Target: a density of 3.772 g/cm³, within 0.100 g/cm³. Candidates: 12 crystals of space group R-3. Method: r2SCAN in VASP, one candidate per run.

The following table lists the candidates with their mean atomic masses, which are known beforehand.

```
candidate    mean atomic mass (u)
CoNiS3                      42.76
La2FeBiO6                   63.86
BaSnB2O6                    37.37
SrSc2FeO6                   32.94
NaLa2FeO6                   45.26
LiAlC2O6                    15.39
TiNbAl10                    34.22
La3Co2                     106.92
RbSn2Sb3O12                 48.90
Sc2MnFeO6                   29.67
Al2O3                       20.39
MgSnO3                      38.20
```

Among crystals of space group R-3, a higher mean atomic mass has mostly been found together with a higher density in earlier results. This trend is used to select candidates.

1. The search starts with RbSn2Sb3O12, which gives 4.857 g/cm³.
2. Too high. Moving to a lower mean atomic mass, the next run is Sc2MnFeO6 (mean atomic mass 29.67 u), with a result of 4.611 g/cm³.
3. Since the value is above the target, LiAlC2O6 is chosen next for its lower mean atomic mass of 15.39 u. It yields 2.965 g/cm³.
4. A straight line through the last two results puts the target at a mean atomic mass of about 22.39 u. Of the remaining candidates, Al2O3 comes nearest (20.39 u), and it gives 3.801 g/cm³.

This is the required crystal. The search is complete after four runs.